Here the search runs over 11 crystals of space group Imm2, seeking a shear modulus of 72 GPa within 2 GPa. We compute one candidate at a time, with MACE-MPA-0 in MACE. The following table collects the mean nearest-neighbour distance of the candidates, as found in earlier calculations.

| candidate | mean nearest-neighbour distance (Å) |
|---|---|
| BaTiSnPbO6 | 2.067 |
| Si4Ge4PbC | 2.315 |
| ScGa2InO6 | 2.000 |
| Mg5ZnHg2Se4S4 | 2.501 |
| Al5P3N2 | 2.093 |
| Al3B2Sb4As | 2.428 |
| EuGd2O3 | 2.304 |
| AlGa4As4P | 2.440 |
| Al3BiAsP | 2.483 |
| AlGa2As2N | 2.149 |
| Hf2Ti4TaNbO16 | 1.969 |

In earlier results for crystals of space group Imm2, candidates with a larger mean nearest-neighbour distance have mostly had a lower shear modulus, which points the search in a useful direction. For the first candidate, Al5P3N2, the calculation gives 49 GPa. To bring the value up, we pick Hf2Ti4TaNbO16, whose mean nearest-neighbour distance of 1.969 Å is smaller. This yields 82 GPa. From a straight line through the last two results, the target should lie at a mean nearest-neighbour distance of about 2.007 Å. Among the remaining crystals, ScGa2InO6 is closest with 2.000 Å. Its result is 72 GPa. This is the crystal we were looking for, and the search ends here.